Target: a maximum zone-centre phonon frequency without LO shift of 210.44 cm⁻¹, within 20.00 cm⁻¹, among 10 crystals of three elements. Candidates are computed one by one using PBEsol in the unnamed plane-wave code.

The mean atomic mass is already known for all candidates:

| candidate | structure | mean atomic mass (u) |
|---|---|---|
| In8Ag3Au | Pm-3m | 119.9 |
| VMoSi4 | Cmmm | 43.2 |
| TaNb3O8 | Cmmm | 49.0 |
| Zr2GaC | P6_3/mmc | 66.0 |
| Cu2AgIr | I-4m2 | 106.8 |
| CaB3C3 | R3m | 15.5 |
| Mn3AlIr4 | Im-3m | 120.1 |
| Zn3TeS2 | P3m1 | 64.6 |
| Al6Cu3Ir | P3m1 | 54.5 |
| SnPb2Se3 | Immm | 128.3 |

Earlier results show that, for crystals of three elements, the maximum zone-centre phonon frequency without LO shift is mostly lower when the mean atomic mass is higher. This guides which candidate comes next.

First up is TaNb3O8: 676.33 cm⁻¹. Above the target, hence Cu2AgIr next, whose mean atomic mass of 106.8 u is higher. Result: 223.20 cm⁻¹. That is within tolerance. This crystal is the one looked for, and the search ends.